For Ti2PdIrSi4 (Pm), the strain along [010] under uniaxial stress is varied until the uniaxial stress comes to -0.7 GPa within 0.2 GPa, with each run calculated by r2SCAN in VASP. For now, the runs are limited to the settings -1.5, -0.75, +0.75 and +1.5 %.

The search begins at +1.5 %, which gives 1.7 GPa. So far the result is too high. It is known that more stretching needs more tensile stress. Following this, the search moves to +0.75 % and obtains 0.9 GPa.

Using a straight line through the two latest results gives about -0.75 %, and the run at -0.75 %, the nearest setting, gives -0.8 GPa. With this result inside the tolerance, no further runs are needed.

The table below lists every run described above, in the order in which it was made.

| strain (%) | uniaxial stress (GPa) |
|---|---|
| 1.5 | 1.7 |
| 0.75 | 0.9 |
| -0.75 | -0.8 |